## The effective hole mass of crystals of three elements and the search for a target value

Among 13 crystals of three elements, the aim was to find one with an effective hole mass of 1.104 mₑ, within 0.080 mₑ. Each candidate was calculated separately with PBE in GPAW. The crystal structures used here had been relaxed beforehand with PBEsol. The table below lists the minimum direct gap of each candidate, taken from earlier calculations.

| candidate | structure | minimum direct gap (eV) |
|---|---|---|
| TiSiO4 | Pmn2_1 | 1.705 |
| K2SnSe3 | P-1 | 1.694 |
| Ge3PbS4 | Cm | 1.112 |
| ZnGeN2 | Pna2_1 | 1.915 |
| TiSiO4 | P321 | 3.449 |
| SnSiO4 | Pmn2_1 | 1.818 |
| CsInTe3 | P2_1/c | 1.121 |
| GaInN2 | P-4m2 | 0.423 |
| Y3ClO4 | P4/mmm | 2.141 |
| TiTe2O6 | P2_1/c | 3.031 |
| MgTiO3 | R3c | 3.658 |
| Li4GeO4 | P-1 | 4.286 |
| SrIn2P2 | P6_3/mmc | 0.392 |

For crystals of three elements, earlier results had shown that a larger minimum direct gap mostly went with a larger effective hole mass. The next candidate was chosen with this in mind.

For the first candidate, SrIn2P2, the effective hole mass was 0.104 mₑ.

This was too low, so a crystal with a larger minimum direct gap was chosen next: K2SnSe3, whose minimum direct gap was 1.694 eV. It gave 0.820 mₑ.

A straight line through the last two results put the target at a minimum direct gap of about 2.210 eV. Of the remaining candidates, Y3ClO4 came closest, with 2.141 eV, and it gave 1.148 mₑ.

Since this was close enough to 1.104 mₑ, this crystal was the one looked for and the search ended after three runs.